The task: among 13 crystals that contain phosphorus, find one whose band gap is 1.207 eV, within 0.060 eV. We run HSE06@PBE in GPAW 26.7.0 for one crystal at a time. We did not relax the structures with the same method. That step was done with PBEsol.

For each candidate we already know the mean atomic mass. The table lists it.

| candidate | structure | mean atomic mass (u) |
|---|---|---|
| NaPN2 | I-42d | 20.49 |
| K8ZnHgAs2P2 | Pm | 56.47 |
| B3PN2 | I-4m2 | 15.24 |
| Al4AsP3 | I-42m | 34.47 |
| Al2GaSbP2 | P3m1 | 51.23 |
| AlGa10InAs2P10 | P1 | 54.11 |
| BaIn2P2 | P6_3/mmc | 85.78 |
| Ga3AsP2 | Cm | 57.67 |
| BaZn2P2 | P-3m1 | 66.01 |
| Al4GaP5 | I-4 | 33.25 |
| ZnSnP2 | I-42d | 61.51 |
| GaInBP3 | P3m1 | 48.05 |
| AlGa2As2P | Cm | 57.87 |

Earlier results for crystals that contain phosphorus show that those with a higher mean atomic mass mostly have a smaller band gap. We use this to guide the choice. We start with ZnSnP2. The result is 1.671 eV. We are above the target. So we look for a higher mean atomic mass. BaZn2P2, at 66.01 u, gives 1.212 eV. The search is over after two runs: this crystal is the one we were looking for.